### Candidates among cadmium-doped crystals that contain magnesium for a required change in volume per atom

For 11 cadmium-doped crystals that contain magnesium, the change in volume per atom is computed one by one with PBE using VASP 6.6.1, until a value of −0.5 % within 0.1 % is found.

The distance to the site's neighbours of each candidate is known from earlier calculations and is listed in the following table.

| candidate | crystal structure | defect | mean distance to neighbours (Å) |
|---|---|---|---|
| Mg3Zn5O8 | Imm2 | Cd-doped, cell of 32 atoms | 2.20 |
| Mg2CuAgSb2 | R3m | Cd-doped, cell of 24 atoms | 2.94 |
| Mg4SiSnO8 | F-43m | Cd-doped, cell of 28 atoms | 2.27 |
| Mg2Zn2AgAu | P-6m2 | Cd-doped, cell of 36 atoms | 2.75 |
| Mg2Zn3O5 | R3m | Cd-doped, cell of 30 atoms | 2.20 |
| MgAg | P4/mmm | Cd-doped, +1.5% biaxial strain in the (001) plane, cell of 32 atoms | 3.13 |
| Mg2ZnAg | Heusler | Cd-doped, cell of 32 atoms | 2.94 |
| La2Mg17 | P6_3/mmc | Cd-doped, cell of 38 atoms | 3.23 |
| Mg2Pt | antifluorite | Cd-doped, cell of 24 atoms | 2.77 |
| MgAl2 | Cmcm | Cd-doped, cell of 36 atoms | 3.02 |
| Mg2Mn2N | Cmmm | Cd-doped, cell of 30 atoms | 2.99 |

The choice is guided by earlier results for cadmium-doped crystals that contain magnesium, in which the change in volume per atom is mostly smaller where the distance to the site's neighbours is larger.

The first crystal calculated is Cd-doped Mg2CuAgSb2, with a change in volume per atom of 4.0 %.

The value exceeds the target. Next, Cd-doped La2Mg17 is chosen for its larger distance to the site's neighbours (3.23 Å), and −0.5 % is obtained.

This is the crystal that was sought, and the search ends after two runs.